We searched 11 crystals that contain aluminium for a crystal whose maximum zone-centre phonon frequency without LO shift equals 374 cm⁻¹ to within 10 cm⁻¹, calculating one candidate at a time with PET-MAD-S 1.6 in UPET 0.3.1. The table below gives the volume per atom for each candidate, as obtained in previous calculations.

\begin{tabular}{lr}
\hline
candidate & volume per atom (Å³) \\
\hline
AlGa3InSb5 (R3m) & 30.2 \\
AlCdAgTe3 (Cm) & 32.2 \\
Ta4Al3 (P6/mmm) & 16.5 \\
Al3As2P (Imm2) & 22.1 \\
Ta3Al5 (Pmmm) & 16.0 \\
V2Al5 (P4/mbm) & 15.4 \\
NbAl5 (P-3m1) & 16.4 \\
AlIn3Sb2As2 (R3m) & 30.1 \\
Ta3Nb3Al2 (Pmm2) & 17.5 \\
Ta3Al2C5 (C2/m) & 10.5 \\
Al3GaSb3N (Cm) & 23.4 \\
\hline
\end{tabular}

The choice was guided by earlier results for crystals that contain aluminium, in which a larger volume per atom mostly went with a lower maximum zone-centre phonon frequency without LO shift.

A first calculation for Ta3Nb3Al2 yielded a maximum zone-centre phonon frequency without LO shift of 293 cm⁻¹.

As the last result was too low, the search moved to a smaller volume per atom and took V2Al5 (15.4 Å³), giving 385 cm⁻¹.

The straight line through the previous two results reached the target at a volume per atom of about 15.7 Å³. Among those left, Ta3Al5 was nearest, at 16.0 Å³, and its result was 364 cm⁻¹.

This value agreed with the target of 374 cm⁻¹ within the tolerance, and the crystal was taken as the one sought.